For YAlO3 (R-3), the pressure is sought at which the volume per atom equals 11.09 Å³ within a tolerance of 0.02 Å³. The calculations are done with PBEsol in GPAW 26.7.0. Calculations can be carried out only at the following settings: 0, 2, 4 and 8 GPa.

A first run is made at 0 GPa. It gives 11.21 Å³. The result so far is too high, and since pressure lowers the volume per atom, the setting 2 GPa is the appropriate next step. It gives 11.09 Å³. This is within the tolerance, and the search ends here.